Finding the biaxial strain in its plane at which BiSbSe3 (single layer) reaches a given band gap

The question is at which biaxial strain in its plane the band gap of BiSbSe3 (single layer) reaches 0.72 eV, within 0.02 eV. I answered it with r2SCAN calculations in VASP. The available settings for runs are -2, -1, 0, +1 and +2 %, and no others.

The first setting is 0 %. The result is 0.91 eV.

The value is too high. With only one run the direction is unknown, so I tried -2 %, which gives 1.05 eV.

A linear estimate through the last two runs gives about +2.7 %. +2 % is the nearest setting there, with 0.72 eV.

This lies within the tolerance of the target, which ends the search.